This search goes through 9 crystals that contain gallium to find one whose minimum direct gap is 2.98 eV, within 0.10 eV. Candidates are run one at a time with r2SCAN+rVV10 in VASP 6.6.1. All structures were first relaxed with PBE and then used as they were.

Each candidate's mean atomic mass is known in advance. The values are:

```
candidate	mean atomic mass (u)
Al2Ga3P5 (R3m)	42
ScGaN2 (P-4m2)	36
AlGa4As5 (R3m)	68
AlGaIn4P6 (Pm)	62
Ga2O3 (R-3c)	37
AlGa4P5 (R3m)	46
Al3GaSb2As2 (Fmm2)	68
GaIn2N3 (P3m1)	57
Sc2AlGaO6 (Cm)	28
```

To choose the next candidate, the workflow relies on earlier results for crystals that contain gallium: in these, a higher mean atomic mass mostly comes with a smaller minimum direct gap.

1. We start with Al2Ga3P5, which gives 2.15 eV.
2. Since the value is too low, we pick ScGaN2, whose mean atomic mass is lower at 36 u. The calculation gives 3.02 eV.

With 3.02 eV, ScGaN2 meets the target. In total we needed two runs.